Calculations with PBEsol in the unnamed plane-wave code were used to establish the pressure at which MnMoN2 (P-6m2) attained a lattice parameter c of 10.4764 Å, with a tolerance of 0.0050 Å. The grid of settings comprised 0, 3, 6, 9 and 12 GPa only.

The initial setting was 0 GPa, giving 10.5038 Å. The result was too high. It is known that pressure usually shortens the lattice parameters. The search therefore moved to 6 GPa, and this run gave 10.4488 Å. A linear estimate from the last two runs placed the target near 3.0 GPa, so the next run was made at 3 GPa, the closest available setting. It gave 10.4755 Å. This was within the tolerance, and the search ended.